Among 12 crystals of space group I-42m, one with a band gap of 3.9 eV, within 0.1 eV, is sought. Candidates are calculated one at a time with r2SCAN in the unnamed plane-wave code.

The formation energy of each candidate, known from earlier calculations, is listed below.

```
candidate   formation energy (eV/atom)
Zr3HfO8                        −3.7287
MgAg2SnSe4                     −0.5800
NbCu3S4                        −0.6803
Mg2ZnCdSe4                     −1.1291
Hf3TiO8                        −3.6492
Al4GeSb2Se                     −0.3262
ZrZnCu2Se4                     −0.7653
BaNa2SiS4                      −1.5514
LaScGa2O6                      −2.8123
LaScAl2O6                      −3.4814
SrHf2PbO6                      −3.1987
CdCu2SiTe4                     −0.2320
```

For crystals of space group I-42m, earlier results show that a higher formation energy mostly goes with a smaller band gap, and this guides the choice.

1. First, CdCu2SiTe4 is calculated, giving 0.7 eV.
2. The result is too low, which points to a lower formation energy. The next candidate is therefore LaScGa2O6, with a formation energy of −2.8123 eV/atom, and it gives 3.6 eV.
3. Drawn through the last two results, a straight line meets the target at a formation energy of about −3.0792 eV/atom. Nearest among those left is SrHf2PbO6, at −3.1987 eV/atom. It yields 4.0 eV.

The result meets the target of 3.9 eV within the tolerance, so this is the crystal sought.